The share of Te replaced by Se is to be found at which Bi4AsTe4Br (C2/m) has a lattice parameter b of 4.2899 Å, within 0.0080 Å. Calculations are done with PET-OMat-S+D3(BJ) in UPET 0.3.1. No settings other than 0, 25, 50, 75 and 100 % are available for runs.

At 75 %, the first result is 4.1954 Å. The value is too low, and the direction to go is not yet clear. A second run at 25 % gives 4.2874 Å. This is within the tolerance of the target, and the search ends.